## Band gap screening of crystals that contain potassium

We calculate the band gap of 12 crystals that contain potassium one by one with PBE+D4 in CP2K 2026.2 until one lands within 0.20 eV of 5.95 eV. The mean atomic mass is known beforehand for each candidate:

```
candidate,structure,mean atomic mass (u)
K2BrCl,P4/mmm,48
KCl,rock salt,37
K3SbS4,I-43m,46
KF,rock salt,29
RbKMg2F6,Fm-3m,29
KBiO2,R-3m,70
K3Ba,Fm-3m,64
K2Te,antifluorite,69
Cs2KAgF6,Fm-3m,53
KNaF2,R-3m,25
KHgBr3,R-3c,96
KAgCl2,P4/mmm,54
```

Earlier results for crystals that contain potassium show that a higher mean atomic mass mostly goes with a smaller band gap. This guides the choice of the next candidate.

The search begins with K3SbS4. Its band gap comes out at 2.02 eV.

That is too low, so the next candidate has a lower mean atomic mass: KNaF2, at 25 u. It gives 5.97 eV.

This crystal fits the target of 5.95 eV, and the search stops here.